### Biaxial strain in the (001) plane and the mean nearest-neighbour distance of Ti3VSi8 (C222)

The aim was to find the biaxial strain in the (001) plane that brings the mean nearest-neighbour distance of Ti3VSi8 (C222) to 2.469 Å, within 0.003 Å. I calculated it with PBEsol in VASP 6.6.1. Only the settings -2, -1, 0, +1 and +2 % are open to calculation here.

A first calculation at −2 % gives 2.462 Å.

So far the value is too low. Since stretching a crystal usually moves its atoms apart, I moved to −1 %, which gives 2.478 Å. No available setting meets the target. The results for the neighbouring settings −2 % and −1 % enclose 2.469 Å, yet both fall outside the tolerance. I list −2 % as the closest, with 2.462 Å, and linear interpolation between the two gives about −1.6 %.